For InP (zinc blende), which biaxial strain in the (001) plane brings the maximum zone-centre phonon frequency without LO shift to 316.54 cm⁻¹, within 0.40 cm⁻¹? We calculate it with PBEsol+D3(BJ), using SIESTA 5.4.2. Any run has to use one of -1, -0.5, 0, +0.5 and +1 %. Settings in between are not available.

Run one, at 0 %: 310.55 cm⁻¹. This is below the target, and one run is not enough to know which way to move. At -0.5 % the result is 313.71 cm⁻¹. Fit a straight line to the last two results and the target lands at roughly -0.95 %. At -1 %, the nearest setting, we get 316.51 cm⁻¹. That is inside the tolerance. No further runs are needed.